Among 12 crystals of space group Cmmm, one with a density of 11.825 g/cm³, within 0.300 g/cm³, is sought. Calculations use HISS in the unnamed code, one candidate per run. For guidance, the already known mean atomic mass of the candidates is tabulated below.

| candidate | mean atomic mass (u) |
|---|---|
| Al7Ru | 36 |
| Hf4C3O | 96 |
| Al7Ir | 48 |
| Ta2O5 | 63 |
| BaCo2O3 | 51 |
| AlGaCu10Hg4 | 96 |
| AlWS4 | 57 |
| Ta2S5 | 75 |
| Hf2TaN | 138 |
| ZrHf2N | 116 |
| VSnO4 | 39 |
| Hf2TiN | 105 |

Earlier results for crystals of space group Cmmm show that a higher mean atomic mass mostly goes with a higher density. This guides the choice among crystals of space group Cmmm.

The search starts with AlWS4, which gives 5.000 g/cm³.

Since the value falls short of the target, ZrHf2N is chosen next for its higher mean atomic mass of 116 u. Result: 10.866 g/cm³.

Joining the last two results by a straight line gives a mean atomic mass of roughly 126 u for the target. The closest candidate left is Hf2TaN, with 138 u. It gives 14.208 g/cm³.

After three runs, the search ends with no crystal found. On the evidence and the guiding rule, the required mean atomic mass lies between 116 u and 138 u, and no remaining candidate has a mean atomic mass in that range. The nearest value obtained was that of ZrHf2N, 10.866 g/cm³.